**Finding a suitable maximum zone-centre phonon frequency without LO shift among crystals that contain hafnium**

We ask which of 9 crystals that contain hafnium has a maximum zone-centre phonon frequency without LO shift of 631.67 cm⁻¹, within 20.00 cm⁻¹. The maximum zone-centre phonon frequency without LO shift is calculated with PBE in the unnamed code, one candidate at a time.

The known mean atomic mass of each candidate is shown below.

| candidate | structure | mean atomic mass (u) |
|---|---|---|
| ZrHfSi2 | P2_1/m | 81.5 |
| HfMo2 | cubic Laves | 123.5 |
| Zr3HfO8 | Immm | 48.3 |
| HfNbN2 | P-6m2 | 74.9 |
| HfAlCu2 | P4mm | 83.1 |
| ZrHfO4 | C2/m | 55.6 |
| Hf2Pd | antifluorite | 154.5 |
| HfSiN2O | P2_1 | 50.1 |
| HfTa2C3 | Immm | 96.1 |

Within crystals that contain hafnium, earlier results link a higher mean atomic mass to a lower maximum zone-centre phonon frequency without LO shift in most cases, which offers a guide for the search.

The search starts with ZrHfSi2, whose maximum zone-centre phonon frequency without LO shift is found to be 391.97 cm⁻¹. Being below the target, this result leads us to Zr3HfO8, which has a lower mean atomic mass of 48.3 u. The calculation returns 752.56 cm⁻¹. A linear estimate from the last two results suggests a mean atomic mass near 59.4 u. The closest remaining candidate is ZrHfO4, with 55.6 u, which yields 748.27 cm⁻¹. Since the value is too high, we move to a crystal with a higher mean atomic mass, namely HfNbN2 at 74.9 u. Its result is 622.62 cm⁻¹. This crystal is therefore the one being looked for, and the search stops.